The task is to find which of 10 crystals of space group Pmmm has a degree of spin polarisation near the Fermi level of 37.2 %, to within 2.0 %. The degree of spin polarisation near the Fermi level is calculated for one candidate at a time with vdW-DF-cx in SIESTA 5.4.2. Values of mean nearest-neighbour distance from earlier calculations are available for all candidates and are given here.

```
candidate  mean nearest-neighbour distance (Å)
FeCoNiPd                                  2.54
Co2NiPt                                   2.44
MnNiPdPt                                  2.65
FeNiPdPt                                  2.63
Fe2NiPt                                   2.50
Mn2NiPt                                   2.57
CoNiPdPt                                  2.61
FeCoPdRh                                  2.61
FeCoCuPd                                  2.52
MnFeCoPd                                  2.55
```

Past results for crystals of space group Pmmm suggest that a larger mean nearest-neighbour distance mostly means a lower degree of spin polarisation near the Fermi level, and this is used to guide the search.

The first calculation, for MnNiPdPt, yields 2.0 %.

This is below the target, so a crystal with a smaller mean nearest-neighbour distance was chosen next: MnFeCoPd, whose mean nearest-neighbour distance is 2.55 Å. It gives 55.6 %.

The straight line through the two latest results meets the target at a mean nearest-neighbour distance of about 2.58 Å. Among the remaining crystals Mn2NiPt, with 2.57 Å, is closest, and its result is 38.3 %.

That identifies the crystal sought. The search is complete after three runs.